**Which of the antimony-doped crystals that contain silicon meets a target substitution energy**

Which of 13 antimony-doped crystals that contain silicon has a substitution energy of 1.21 eV, within 0.20 eV? The substitution energy is calculated with PBEsol in VASP, one candidate at a time.

Earlier calculations give the distance to the site's neighbours of each candidate:

| candidate | crystal structure | defect | mean distance to neighbours (Å) |
|---|---|---|---|
| TiPt6Si2 | P-6 | Sb-doped, cell of 27 atoms | 2.75 |
| SiGe3Sn2N8 | Pm | Sb-doped, cell of 28 atoms | 2.06 |
| Ni2SiO4 | spinel | Sb-doped, cell of 28 atoms | 2.00 |
| SiGe3O8 | Pmmm | Sb-doped, cell of 48 atoms | 1.98 |
| Si8Ge3Sn | P3m1 | Sb-doped, cell of 36 atoms | 2.63 |
| Si4SnC5 | P3m1 | Sb-doped, cell of 40 atoms | 2.10 |
| Si | R-3m | Sb-doped, −2.4% biaxial strain in the (111) plane, cell of 32 atoms | 2.54 |
| Y2Al3SiSn | Cm | Sb-doped, cell of 28 atoms | 2.95 |
| SrSiO3 | cubic perovskite | Sb-doped, cell of 40 atoms | 2.02 |
| CoSi2 | fluorite | Sb-doped, cell of 24 atoms | 2.40 |
| CoNi3Si2 | Pmc2_1 | Sb-doped, cell of 24 atoms | 2.51 |
| ZnSiH2O4 | Pm | Sb-doped, cell of 32 atoms | 2.14 |
| Mg2SiSnN4 | I-4 | Sb-doped, +3% biaxial strain in the (001) plane, cell of 32 atoms | 2.04 |

Among antimony-doped crystals that contain silicon, earlier results link a larger distance to the site's neighbours to a lower substitution energy in most cases. The search uses this.

First calculated is Sb-doped CoSi2: 1.70 eV. A larger distance to the site's neighbours should lower the result, so Sb-doped CoNi3Si2 (2.51 Å) follows and gives 2.18 eV. Against the rule of thumb, Sb-doped CoNi3Si2 lands further from the target. The distance to the site's neighbours alone does not decide the outcome, and the search continues. Since the result lies above the target, Sb-doped Si8Ge3Sn comes next, with a larger distance to the site's neighbours of 2.63 Å. Its value is 0.82 eV. A linear estimate gives a distance to the site's neighbours of about 2.60 Å for the target. Among those left, Sb-doped Si with 2.54 Å is closest, and its value is 1.04 eV. The search ends here. This crystal meets the target of 1.21 eV.